The aim was to find the strain along [100] under uniaxial stress at which the uniaxial stress of ZrSi2O6 (C222) reached -2.0 GPa, within 0.2 GPa. This was determined by calculations with PBE in VASP 6.6.1. Calculations could be carried out only at -2, -1, +1 and +2 %.

Starting at +2 %, the calculation returned 2.0 GPa.

The value so far was too high. Since more stretching needs more tensile stress, the next run used -1 %, which gave -1.0 GPa.

The straight line through the two most recent results crossed the target near -2.0 %. At -2 %, the nearest available setting, the result was -1.9 GPa.

The result lay within the tolerance around the target of -2.0 GPa, so no further run was made.

All runs were recorded in the table below, in the order in which they were carried out.

```
strain (%)  uniaxial stress (GPa)
2                             2.0
-1                           -1.0
-2                           -1.9
```